This search goes through 12 crystals of three elements to find one with a formation energy of -1.3962 eV/atom, within 0.1000 eV/atom. The formation energy is calculated for one candidate at a time, using PBEsol in SIESTA. Known mean atomic mass of the candidates:

```json
[
  {"candidate": "TiAl2Cu", "structure": "Pmn2_1", "mean atomic mass (u)": 41},
  {"candidate": "Zr3Ge3N8", "structure": "R-3m", "mean atomic mass (u)": 43},
  {"candidate": "LaWN3", "structure": "R3c", "mean atomic mass (u)": 73},
  {"candidate": "Pb4SeS3", "structure": "Pm-3m", "mean atomic mass (u)": 125},
  {"candidate": "AlGaO3", "structure": "R32", "mean atomic mass (u)": 29},
  {"candidate": "NbCrN2", "structure": "Imma", "mean atomic mass (u)": 43},
  {"candidate": "Fe2PdPt", "structure": "C2/m", "mean atomic mass (u)": 103},
  {"candidate": "SrCu2O2", "structure": "I4_1/amd", "mean atomic mass (u)": 49},
  {"candidate": "Hf6AlC7", "structure": "R-3m", "mean atomic mass (u)": 84},
  {"candidate": "ScAlO3", "structure": "P4/mbm", "mean atomic mass (u)": 24},
  {"candidate": "MnCo2Ge", "structure": "Heusler", "mean atomic mass (u)": 61},
  {"candidate": "Al4CuW", "structure": "Cmme", "mean atomic mass (u)": 59}
]
```

Among crystals of three elements, a higher mean atomic mass has mostly gone together with a higher formation energy in earlier results, which helps guide the choice here.

The first candidate is ScAlO3, and its formation energy comes out as -3.3228 eV/atom. Too low, so the next candidate should have a higher mean atomic mass. We take Hf6AlC7 (84 u) and get -0.8005 eV/atom. From the last two results, a straight line suggests a mean atomic mass of about 70 u. Among the remaining crystals, LaWN3 with 73 u is closest. It gives -1.4000 eV/atom. So this crystal matches within the tolerance, and the search stops here.